## Finding the biaxial strain in the (001) plane that gives Nb2NiPt (P2/m) its target volume per atom

At which biaxial strain in the (001) plane does the volume per atom of Nb2NiPt (P2/m) hit 15.174 Å³, within 0.030 Å³? We find out by running r2SCAN calculations in VASP 6.6.1. The choice is restricted to the settings we can actually run, which are -0.75, 0, +0.75 and +1.5 %.

Our first run is at 0 %. It comes out at 15.225 Å³. So far the result is too high. We know that stretching a crystal usually gives it more volume, so that points to −0.75 % as the next setting. It gives 15.095 Å³. Between −0.75 % and 0 % the result crosses 15.174 Å³, but there is no setting in between, and neither end is close enough. We report 0 %, which gives 15.225 Å³. A linear estimate places the target near −0.29 %.